Using SevenNet with SevenNet-l3i5, we searched for the pressure that brought the lattice parameter a of In2AuSb2 (P-3m1) to 3.330 Å, within a tolerance of 0.004 Å. Only the settings 0, 0.5, 1 and 2 GPa were available for the calculations.

We started at 0 GPa and obtained 3.370 Å.

Because pressure usually shortens the lattice parameters and the last result was too high, the search proceeded to 0.5 GPa. This run gave 3.346 Å.

Drawing a straight line through the last two points gave an estimate of about 0.83 GPa. The nearest available setting was 1 GPa, which gave 3.328 Å.

This value fell within the tolerance, so the search was concluded after three runs.

Each run reported above appears in the table below, listed in the order in which it was made.

| pressure (GPa) | a (Å) |
|---|---|
| 0 | 3.370 |
| 0.5 | 3.346 |
| 1 | 3.328 |